Locating a crystal with a set density among crystals of three elements

Which of 13 crystals of three elements has a density of 7.85 g/cm³, within 0.30 g/cm³? The density is calculated with HSE06 in the unnamed plane-wave code, one candidate at a time.

Each candidate is listed with its known mean atomic mass:

| candidate | mean atomic mass (u) |
|---|---|
| TaCd2N3 (C2/m) | 74.63 |
| Ag2SeO4 (Fddd) | 51.24 |
| TiAl3Ni2 (P-3m1) | 41.03 |
| Al2AuPt (P2_1/c) | 111.50 |
| ZrTiAg (P4/nmm) | 82.32 |
| BeCN2 (I-42d) | 12.26 |
| NaNbO3 (P4mm) | 32.78 |
| Hf5NbC3 (P31m) | 113.49 |
| Ti3Cu2W (P4/mmm) | 75.76 |
| Mg6TeSe5 (C2/m) | 55.69 |
| Ba2CuO3 (Immm) | 64.37 |
| NbAl10W (P312) | 45.55 |
| GeSnS4 (I-4) | 53.26 |

The choice is guided by earlier results for crystals of three elements: a higher mean atomic mass usually comes with a higher density.

Ag2SeO4 is calculated first and gives 5.55 g/cm³.

The value falls short of the target, so the next candidate has a higher mean atomic mass. TaCd2N3, at 74.63 u, gives 9.91 g/cm³.

The last two results, joined by a straight line, suggest a mean atomic mass of about 63.58 u. The nearest candidate still available is Ba2CuO3 at 64.37 u. It gives 6.29 g/cm³.

The three runs ended without a result for 7.85 g/cm³. No untried candidate has a mean atomic mass between 64.37 u and 74.63 u, the range in which the results and the search rule place the wanted crystal. The closest was Ba2CuO3, with 6.29 g/cm³.